There are 12 crystals of space group Im-3m to choose from. We want a density of 0.832 g/cm³, with a tolerance of 0.200 g/cm³. VASP 6.6.1 computes one candidate at a time with PBE. Below, each candidate appears with its known mean atomic mass.

```
candidate	mean atomic mass (u)
K4BeCl3	33.97
Pd4Pt	124.15
Li7Si	9.58
Rb4O	71.57
TiH4	10.38
K	39.10
SiS3	31.07
SiAs3	63.21
CaF7	21.63
Cu4Mo	70.03
ZnCl4	41.44
CdS4	48.13
```

Among crystals of space group Im-3m, a higher mean atomic mass mostly goes with a higher density. Earlier results show this. We use it to pick the next candidate. K4BeCl3 is calculated first. Its density is 1.865 g/cm³. Too high. The next candidate needs a lower mean atomic mass. We take CaF7, at 21.63 u. The result is 3.248 g/cm³. The value for CaF7 moved further from the target. The tendency with mean atomic mass does not hold here. The search proceeds. Since the value exceeds the target, we choose a lower mean atomic mass: Li7Si (9.58 u), which gives 0.980 g/cm³. That is the crystal we wanted. The search took three runs.